The aim is to find the biaxial strain in the (001) plane that brings the volume per atom of ZrHfN2 (P4/mmm) to 12.153 Å³, to within 0.020 Å³. Each run is a calculation with PBE in SIESTA. Calculations are available only at -0.8, 0, +0.8 and +1.6 %.

The calculation at 0 %, the first in the series, gives 12.008 Å³.
So far the value is too low. It is known that stretching a crystal usually gives it more volume, and this points to +1.6 % as the next setting. The calculation there gives 12.304 Å³.
On a straight line through the last two runs, the target falls at roughly +0.78 %. The next run is therefore at +0.8 %, which gives 12.155 Å³.
The target is reached within the tolerance, and the search finishes here.